At which biaxial strain in the (110) plane does the band gap of FeSi (P2_13) come to 1.28 eV, to within 0.01 eV? This is answered here by HSEsol calculations using VASP 6.6.1. Structural relaxation was carried out in advance with HSE06. No settings other than -4.5, -3, -1.5 and 0 % are available for runs.

Starting at 0 %, the calculation yields 1.42 eV. At the outermost setting used in the first run, the value came out too high, which leaves only the settings on one side. Of these, -1.5 % is taken next and gives 1.40 eV. The change was in the right direction but too small. A run further on, at -3 %, gives 1.36 eV. The last step went in the right direction but not far enough, so -4.5 % is tried next. It gives 1.28 eV. The result agrees with the target, 1.28 eV, to within the tolerance. The search is therefore stopped.